## Searching among crystals that contain magnesium for a given formation energy

Calculations with PBEsol in VASP are used to search 10 crystals that contain magnesium for one whose formation energy comes to −1.27 eV/atom, allowing a deviation of 0.09 eV/atom, with one candidate calculated at a time.

Previous calculations supply the volume per atom of all candidates considered here, which are listed in the following table.

```
candidate	structure	volume per atom (Å³)
Mg2TiSiO6	R-3	9.53
Eu2MgO3	Immm	13.59
NaMg4As2P	P4/mmm	23.11
LaMg2TaO6	R-3	12.77
Mg3Zn3Se2S4	R3	21.96
Mg5Cd2Hg3TeSeS8	Pm	25.07
MgFePb2O4	Pmmm	14.04
MgZnSeS	Cc	22.47
MgHfAl4N6	Cm	11.43
Mg5TeS4	I4/m	19.08
```

For crystals that contain magnesium, earlier results indicate that a larger volume per atom mostly comes with a higher formation energy. This relation is used to direct the search.

The first crystal calculated is Mg2TiSiO6, which gives −2.94 eV/atom. This falls short of the target, and the search therefore turns to a crystal with a larger volume per atom, namely Mg5TeS4 (19.08 Å³). Its result is −1.30 eV/atom. The search therefore ends with this crystal, which matches the target of −1.27 eV/atom after two runs.